The mean nearest-neighbour distance of GeSn3O8 (Immm) is to be brought to 1.962 Å, within 0.001 Å, by choosing the strain along [010] under uniaxial stress. Calculations use PET-MAD-S 1.6 in UPET. Only the settings -1.5, -0.75, 0, +0.75 and +1.5 % are available for calculation.

A first calculation at +1.5 % gives 1.973 Å. The last result was too high. The relevant physical fact is that stretching a crystal usually moves its atoms apart. Accordingly, +0.75 % was chosen next. This run gave 1.967 Å. The last two runs, joined by a straight line, point to about +0.12 %. The closest available setting, 0 %, gives 1.962 Å. This run at 0 % gives 1.962 Å, which meets the target of 1.962 Å. The search took three runs.